# ScAlO3 (Cm): biaxial strain in the (100) plane required for a given minimum direct gap

Task: find the biaxial strain in the (100) plane that brings the minimum direct gap of ScAlO3 (Cm) to 4.25 eV (tolerance 0.01 eV). Method: PBEsol, program: GPAW. Only the following settings are available for calculation: -1.5, -0.75, 0, +0.75 and +1.5 %.

First run: 0 %, result 4.21 eV.

The value is too low, and the direction is not yet known. A second run at −0.75 % gives 4.16 eV.

A line through the last two points meets the target at about +0.60 %. The run at +0.75 %, the nearest setting, yields 4.25 eV.

The deviation from the target 4.25 eV is within the tolerance. The search ends here.